Here 12 crystals that contain zinc are screened for a volume per atom of 25.87 Å³, within 0.40 Å³. The volume per atom of each candidate is computed separately with PET-OMAD-S in UPET.

The following table lists the mean atomic mass, which is known for every candidate.

```
candidate,mean atomic mass (u)
MgZn5As4 (P-42m),65.1
SrZn2AsP (P4mm),64.9
ZnCd4Se3S2 (Cm),81.6
Zn6Cd2SeS7 (Cm),57.5
SrZn2Sb2 (P-3m1),92.4
MgZn2 (P6_3/mmc),51.7
Zn2Cd3HgSe6 (Cm),95.2
Zn2TeSe (P3m1),84.3
Zn4Te3S (P-43m),84.5
ZnCd3Se2S2 (I4/mmm),78.1
Zn8SeS7 (P3m1),51.7
ZnS (P6_222),48.7
```

Among crystals that contain zinc, a higher mean atomic mass mostly goes with a larger volume per atom, as earlier results show. The search uses this to choose the next candidate. The search starts with Zn6Cd2SeS7, which gives 20.93 Å³. A result that is too low calls for a higher mean atomic mass. The candidate ZnCd4Se3S2 has 81.6 u. It yields 25.45 Å³. A straight line through the last two results puts the target at a mean atomic mass of about 83.8 u. Of the crystals left, Zn2TeSe comes nearest (84.3 u) and gives 25.18 Å³. The result for Zn2TeSe moved away from the target, against the rule of thumb. The mean atomic mass is therefore not all that counts. Since the result is too low, Zn4Te3S is chosen next for its higher mean atomic mass of 84.5 u. It yields 25.64 Å³. The result meets the target of 25.87 Å³ within the tolerance. This crystal is the one sought, and the search ends after four runs.